Calculations with PBE in the unnamed plane-wave code are used to determine the biaxial strain in the (001) plane at which the mean nearest-neighbour distance of SiGe5Sn4 (Imm2) equals 2.60 Å, within 0.01 Å. The settings at which a calculation may be performed are restricted to -1.5, 0, +1.5 and +3 %.

The search is begun at +3 %, where 2.63 Å is found. The next setting is fixed by the observation that stretching a crystal usually moves its atoms apart. As the present value is too high, the run is made at +1.5 %. It gives 2.62 Å.

If the last two points are joined by a straight line, the target is met at roughly -1.5 %. At -1.5 %, the nearest setting that can be used, the result is 2.58 Å. From a linear estimate based on the last two results, the target should be reached near 0.0 %. The run is therefore made at 0 %, the closest setting available, and 2.60 Å is obtained. The result agrees with the target within the tolerance, so the search is stopped after four runs.